Matching a prescribed formation energy within a set of crystals that contain lithium

Among 12 crystals that contain lithium, we search for one with a formation energy of -1.239 eV/atom within 0.100 eV/atom. Candidates are computed one by one using PBEsol in VASP. Previously calculated values of the volume per atom for all candidates are collected in the table that follows.

```
candidate,structure,volume per atom (Å³)
LiHf2BiO6,I-42m,12.802
CsLiS,P6_3/mmc,26.772
KLiSe,P4/nmm,23.804
NaLiO,P4/nmm,10.071
Ca4Li2CdAg,R-3m,26.834
Li2TiAl,Heusler,14.472
Li4MgGeO4,C2/m,9.295
NaLiW2O4,C2/m,9.957
KLi2CuO2,I4mm,12.961
LiNiO2,R-3m,8.246
KLiSe2,P6_3/mmc,25.557
NaLiTa2O6,Fm-3m,12.239
```

Among crystals that contain lithium, a larger volume per atom has mostly gone with a higher formation energy in earlier results. The choice of candidates follows this trend.

For KLiSe2, the first candidate, the calculated formation energy is -0.780 eV/atom. A smaller volume per atom is needed, and KLiSe (23.804 Å³) is calculated next, returning -1.221 eV/atom. This crystal is the one sought, and the search ends after two runs.